**Finding the share of Pb replaced by Ag at which Pb (fcc) reaches a target volume per atom**

To find the share of Pb replaced by Ag that brings the volume per atom of Pb (fcc) to 26.208 Å³ (tolerance 0.700 Å³), we ran a series of PBEsol calculations in VASP 6.6.1. Only the settings 0, 25, 50, 75 and 100 % are accessible in the present set of runs.

The first run, at 0 %, gives 30.094 Å³.

25 % was tried next, because the first run, made at the end of the range of settings, gave a value that was too high and left candidates on one side only. It gave 26.543 Å³.

The result agrees with the target of 26.208 Å³ within the tolerance, so the search stopped here.